Which of 9 crystals with the rock-salt structure has a maximum zone-centre phonon frequency without LO shift of 259.4 cm⁻¹, within 20.0 cm⁻¹? We calculate the maximum zone-centre phonon frequency without LO shift one candidate at a time with PET-MAD-S 1.6 in UPET 0.3.1.

The table below lists the volume per atom for every candidate, taken from earlier calculations.

```
candidate,volume per atom (Å³)
NaCl,21.983
InTe,30.307
HfN,11.620
MgO,9.276
CaO,13.811
SrO,17.219
ZrAs,20.414
InS,22.389
VC,8.898
```

Among crystals with the rock-salt structure, a larger volume per atom has mostly gone with a lower maximum zone-centre phonon frequency without LO shift in earlier results. We use this to pick candidates.

Starting with InTe, we obtain a maximum zone-centre phonon frequency without LO shift of 80.6 cm⁻¹. The result is below the target. Next is NaCl, with a smaller volume per atom of 21.983 Å³, giving 173.2 cm⁻¹. A straight line through the last two results puts the target at a volume per atom of about 14.234 Å³. The closest remaining candidate is CaO (13.811 Å³), which gives 279.6 cm⁻¹. A linear estimate from the last two points suggests a volume per atom near 15.362 Å³. Of those left, SrO, at 17.219 Å³, comes closest and yields 210.3 cm⁻¹. The search closes here with no crystal found. Based on the results and the search rule, the wanted crystal should have a volume per atom between 13.811 Å³ and 17.219 Å³. No remaining candidate lies there, and the nearest value came from CaO, with 279.6 cm⁻¹.